The task is to identify which of 9 crystals of three elements has a maximum atomic spin moment of 3.37 μB, within 0.06 μB. The maximum atomic spin moment is calculated for one candidate at a time with OFR2 in VASP 6.6.1. Earlier calculations provide the volume per atom for each candidate. These values are given in the following table.

| candidate | volume per atom (Å³) |
|---|---|
| MnFe2Co (P4/mmm) | 11.0 |
| MnAu2Sn (Heusler) | 18.1 |
| MnAg2Sn (Heusler) | 17.9 |
| MnCo2Pb (Heusler) | 13.6 |
| MnPd2Sn (Heusler) | 15.9 |
| MnNi6Sn (Fm-3m) | 11.7 |
| MnPt2Sn (Heusler) | 16.2 |
| MnCo2Sn (Heusler) | 12.9 |
| MgVN2 (P6_3/mmc) | 9.0 |

Within crystals of three elements, earlier results show a larger maximum atomic spin moment for most of those with a larger volume per atom. This serves as a guide in choosing among the candidates. Starting with MnPd2Sn, the calculation yields a maximum atomic spin moment of 3.99 μB. To lower the result, the next crystal has a smaller volume per atom: MnCo2Pb, at 13.6 Å³. Its calculation gives 3.34 μB. This crystal matches the target of 3.37 μB within the tolerance. The search ends after two runs.